Which biaxial strain in the (001) plane sets the mean nearest-neighbour distance of HfSiSn2O8 (Pmmm) to a given value

Target: mean nearest-neighbour distance of HfSiSn2O8 (Pmmm) equal to 1.9454 Å within 0.0030 Å, varying biaxial strain in the (001) plane. Method PBEsol, code VASP 6.6.1. Only -2, -1, 0, +1 and +2 % can be run, and nothing in between.

A first run at 0 % yields 1.9574 Å. The last value is too high, and stretching a crystal usually moves its atoms apart. The next setting is therefore −1 %, with a result of 1.9443 Å.

That is close enough to 1.9454 Å to be within the tolerance, so no further runs are needed. The exact value 1.9454 Å lies at about −0.92 %, by interpolation between runs.